**Data on Bi2Te2Se (R-3m): density versus biaxial strain in the (0001) plane**

At which biaxial strain in the (0001) plane does the density of Bi2Te2Se (R-3m) come to 7.976 g/cm³, within 0.020 g/cm³? The question was answered with PBE+D3(BJ) calculations carried out in VASP. Runs are available at -3, -2, -1 and 0 % and at no other settings, which means the setting in question can only be one of these.

The initial run is made at -3 % and gives 8.097 g/cm³. It is known that stretching a crystal usually lowers its density. With the current value too high, this pointed the search toward -2 %, and the run there gave 8.022 g/cm³.

A straight line through the last two runs reaches the target at about -1.4 %, so the nearest available setting, -1 %, is taken next and gives 7.944 g/cm³. No available setting met the tolerance. The target 7.976 g/cm³ lies between the results for -2 % and -1 %, which are neighbours among the settings, but neither came close enough. The nearer of the two is -1 %, at 7.944 g/cm³, and a straight line between the two results reaches the target at about -1.4 %.